Among 10 crystals that contain gold, we look for a density of 6.1 g/cm³, with a tolerance of 0.3 g/cm³. The density is calculated with RPBE in VASP, one crystal after another. The known mean atomic mass of each candidate is given in the following table.

| candidate | structure | mean atomic mass (u) |
|---|---|---|
| In2Au | antifluorite | 142.2 |
| SrAuSi3 | I4mm | 73.8 |
| BeAu | rock salt | 103.0 |
| AuSn | NiAs type | 157.8 |
| CuAu | R-3m | 130.3 |
| Al2Au | antifluorite | 83.6 |
| AuW | zinc blende | 190.4 |
| Au2Pb | cubic Laves | 200.4 |
| FeAu | R-3m | 126.4 |
| Cu3Au | Cu3Au type | 96.9 |

In earlier results for crystals that contain gold, a higher mean atomic mass usually came with a higher density. The search makes use of this.

First we calculate In2Au and obtain 9.1 g/cm³. Too high, so we pick a lower mean atomic mass. For Cu3Au, with 96.9 u, we get 11.5 g/cm³. The result for Cu3Au moved away from the target, against the rule of thumb. So the mean atomic mass is not all that counts. We continue the search. We need a lower value, so we choose SrAuSi3 with its lower mean atomic mass of 73.8 u. It gives 6.1 g/cm³. This is the crystal we were after, which ends the search after three runs.